This section looks for an ionisation energy of 7.03 eV among 12 films that contain indium, with a tolerance of 0.04 eV. Calculations use PBEsol in Quantum ESPRESSO and are done one by one. Earlier calculations provide the band gap for all candidates. They are listed here.

```
candidate         crystal structure    film  band gap (eV)
In2AsN(11-20)                   R3m   5.8 Å            0.2
Al3GaInP5(11-20)                R3m   5.9 Å            0.5
Sc3In2N5(100)                  C2/m   9.3 Å            0.1
Al2GaInP4(11-20)               P3m1   9.8 Å            1.5
Ga3In2P5(11-20)                 R3m   4.0 Å            1.8
AlIn3P4(11-20)                 P3m1   6.1 Å            1.2
Ga2In2SbAs3(010)                 Cm  10.6 Å            0.6
InSb(11-20)                wurtzite   9.2 Å            1.0
In5SbP4(11-20)                  R3m   8.5 Å            1.1
TaInO4(010)                    P2/c  17.4 Å            3.2
InAgSe2(100)                 P4/nmm   7.9 Å            0.2
LiInO2(110)                I4_1/amd   6.1 Å            1.8
```

For films that contain indium, a larger band gap mostly goes with a higher ionisation energy. The choice of candidate follows this.

1. The first candidate is AlIn3P4(11-20). Its ionisation energy comes out at 5.57 eV.
2. Too low. Next is Ga3In2P5(11-20), whose band gap is larger at 1.8 eV. The result is 5.53 eV.
3. For Ga3In2P5(11-20), the value moved the wrong way. The band gap is therefore not the only factor. The search goes on. To bring the value up, a crystal with a larger band gap is chosen. This is TaInO4(010) (3.2 eV), which gives 7.04 eV.

That is within the tolerance, so this crystal is the one sought. The search took three runs.